The aim is to find the pressure at which InNi2Bi (P4mm) attains a Fermi velocity of 5.751 ×10⁵ m/s, to within 0.030 ×10⁵ m/s. Calculations with PBEsol in the unnamed code provide the answer. Only the settings 0, 4, 8, 12 and 16 GPa enter the calculations, so the answer must come from among them.

The search starts at 0 GPa, where the result is 5.147 ×10⁵ m/s. With the first run at the edge of the range and its value too low, every remaining candidate lies on one side. The search turns to 8 GPa and obtains 5.548 ×10⁵ m/s. Drawing a straight line through the two latest results puts the target near 12.0 GPa. At 12 GPa, the closest setting on offer, the result is 5.704 ×10⁵ m/s. The last step goes the right way but not far enough, so the next run moves further, to 16 GPa, and gives 5.830 ×10⁵ m/s. The target of 5.751 ×10⁵ m/s falls between the results for 12 GPa and 16 GPa, and no setting lies between these two. Neither result is within the tolerance. The best available choice is 12 GPa, with 5.704 ×10⁵ m/s, while a straight line between the two results reaches the target at about 13.5 GPa.

For reference, the table below gives the full sequence of runs described so far.

```
pressure (GPa)  mean Fermi velocity (×10⁵ m/s)
0                                        5.147
8                                        5.548
12                                       5.704
16                                       5.830
```